This section seeks the share of Si replaced by B at which CdSiP2 (I-42d) attains a lattice parameter a of 5.645 Å, to within 0.003 Å, using PBEsol as implemented in the unnamed code. Calculations are available only at 0, 6.25, 10 and 25 %, so the answer can be given only in terms of these settings.

A first calculation at 25 % gives a value of 5.586 Å. The opening run used a setting at the limit of the range, and its value turned out to be too low. This left only one side of the range open, so the search moved on to 6.25 %, where the value was 5.628 Å. The last step went in the right direction but not far enough, so the next run is made further on, at 0 %, giving 5.644 Å. This meets the target: at 0 % the value is 5.644 Å, reached after three runs in total.